Question: at which pressure does the lattice parameter a of SrF2 (fluorite) reach 5.832 Å, within 0.010 Å? Calculations with PBE in CP2K are used to answer it. Only the following settings can be checked: 0, 2, 4, 6 and 8 GPa.

A first calculation at 8 GPa returns 5.701 Å. So far the value is too low, and pressure usually shortens the lattice parameters. On that basis 4 GPa is next. Outcome: 5.785 Å.

A straight line through the last two runs reaches the target at about 1.8 GPa. The nearest available setting is 2 GPa, which gives 5.835 Å. That is within tolerance of the target, so the search stops here.

Each run discussed so far appears in the following table, listed in the order it was made.

```
pressure (GPa)	a (Å)
8	5.701
4	5.785
2	5.835
```